The question is which biaxial strain in the (001) plane gives CuPd (CsCl type) an in-plane stress of -1.11 GPa, allowing a deviation of 0.06 GPa. I answer it with SIESTA 5.4.2, at the AM05 level. Only the settings -2, -1, +1 and +2 % are open to calculation.

Beginning with +1 %, I get 0.94 GPa.
The value so far is too high. Since more stretching needs more tensile stress, I move to -1 %, which gives -1.10 GPa.
The result falls inside the tolerance, and I stop the search at this point.